To find a minimum direct gap of 0.5 eV within 0.1 eV among 12 crystals of four elements, we calculated the candidates one at a time with LAK in VASP. Before these calculations, all structures had been relaxed with PBE. For each candidate, the mean atomic mass is already available:

```
candidate   structure  mean atomic mass (u)
Al2GaAsN2        P2_1                    38
Zr2TiSiO8        Cmmm                    32
CdGeAsN          P3m1                    68
Mg2ZrGeO6          R3                    31
SrZr3Pb2O9     P4/mmm                    61
Ba2CaSn3O9       Amm2                    54
BaIn2SbP       P6_3mc                   104
Sr2TiSnO6        I4/m                    44
GaIn3As2P2      P-4m2                    78
K2TaAgS4         Fddd                    62
Sr3ZrSn2O9      P-3m1                    49
Ca2TiSnO6      P4/mmm                    34
```

Among crystals of four elements, a higher mean atomic mass has mostly gone with a smaller minimum direct gap in earlier results, and the search uses that as a guide.

1. A first calculation for Sr3ZrSn2O9 gives a minimum direct gap of 4.1 eV.
2. That is too high, so next comes a crystal with a higher mean atomic mass: BaIn2SbP, at 104 u. It gives 0.5 eV.

So this is the crystal we were looking for.